## Determination of the pressure at which ZrHfGa2P4F2 (Imm2) attains a target mean nearest-neighbour distance

Calculations with PET-OMAD-S+D3(BJ) in UPET 0.3.1 were used to establish the pressure at which ZrHfGa2P4F2 (Imm2) attained a mean nearest-neighbour distance of 2.2208 Å, with a tolerance of 0.0040 Å. The grid of settings comprised 0, 2, 4, 6 and 8 GPa only.

A first calculation was made at 0 GPa and gave 2.3056 Å. Because pressure usually brings the atoms closer together, and the result up to that point was too high, 4 GPa was chosen next. It gave 2.2680 Å. A linear estimate from the last two runs placed the target near 9.0 GPa, so the next run was made at 8 GPa, the closest available setting. It gave 2.2211 Å. The value was within the tolerance, and the search was complete after three runs.